We determine the biaxial strain in the (100) plane at which Ga2In2Te3Se (Fmm2) has an in-plane stress of -0.6 GPa. The tolerance is 0.1 GPa. Calculations use r2SCAN as implemented in GPAW 26.7.0. Calculations are available only at -3, -1.5, +1.5 and +3 %.

We begin with +3 %, which gives 0.9 GPa. The result to date is too high. The next step follows from the fact that more stretching needs more tensile stress. Setting -1.5 % gives -0.7 GPa. This agrees with the target within the tolerance, and the search ends. An interpolation between the runs places exactly -0.6 GPa near -1.22 %.